Tuning the transverse strain of CuSnF6 (R-3) by strain along [0001] under uniaxial stress

The transverse strain of CuSnF6 (R-3) should come to -1.197 %, within 0.100 %. I search over the strain along [0001] under uniaxial stress, with PBEsol in VASP. I have no settings other than -2, -1, +1 and +2 % to work with.

I begin with -1 % and get 0.617 %.

I need to correct a value that is too high. Given that a crystal that is stretched in one direction usually shrinks across it, the setting to try is +1 %. It yields -0.643 %.

A linear estimate gives about +1.9 %. I take +2 %, the nearest setting, and get -1.251 %.

This result is within the tolerance, so no further runs are needed.